### Dependence of the volume per atom of NbVN2 (P3m1) on biaxial strain in the (0001) plane

The biaxial strain in the (0001) plane is varied until the calculated volume per atom of NbVN2 (P3m1) comes within 0.01 Å³ of 9.73 Å³. All runs use PET-OMAD-S in UPET. No settings other than -1, -0.5, 0, +0.5 and +1 % are accessible to calculation.

At -0.5 %, the first run yields 9.50 Å³. At this stage the result was too low. It is known that stretching a crystal usually gives it more volume. Accordingly, the search moved to 0 %, where the calculated value was 9.58 Å³. Drawing a straight line through the two latest results gives about +0.94 % for the target. The run is made at +1 %, the nearest available setting, and yields 9.72 Å³. This satisfies the tolerance. In total the search comprised three runs.